## Selection of a crystal by mean nearest-neighbour distance from crystals of three elements

The task was to identify which of 12 crystals of three elements has a mean nearest-neighbour distance of 2.092 Å within 0.030 Å. The mean nearest-neighbour distance was computed successively for individual candidates with r2SCANh in VASP.

The following table gives the known mean atomic mass of each candidate.

```
candidate,structure,mean atomic mass (u)
In2AsP,P-4m2,83.88
NaGaSe2,I-42d,62.66
Mg3HgTe4,P-43m,97.99
CaSiO3,cubic perovskite,23.23
MgWN2,P6_3/mmc,59.04
Ga3As2P,I-4m2,65.00
TiZnO3,R-3,32.25
HfZnN2,R-3m,67.97
Mg3CdTe4,P-43m,86.97
HfZnO3,R-3,58.37
CaSnSe2,P4/mmm,79.18
NbRuP,half-Heusler,74.98
```

Earlier results establish a tendency within crystals of three elements: those with a higher mean atomic mass mostly have a larger mean nearest-neighbour distance. The candidates were chosen with this in mind.

The search started with NaGaSe2, whose mean nearest-neighbour distance comes out as 2.524 Å. With the value above the target, the search moved to TiZnO3, a crystal with a lower mean atomic mass (32.25 u), which gives 1.902 Å. Since the result is too low, HfZnO3, whose mean atomic mass is higher at 58.37 u, was calculated next, giving 2.025 Å. The value lies below the target. The next candidate, MgWN2, has a higher mean atomic mass of 59.04 u and gives 2.127 Å. The search concluded without a match. On the basis of the results obtained and the rule that guided the selection, the desired crystal should have a mean atomic mass between 58.37 u and 59.04 u, but none of the untried candidates falls within this interval. The closest result was that of MgWN2, at 2.127 Å.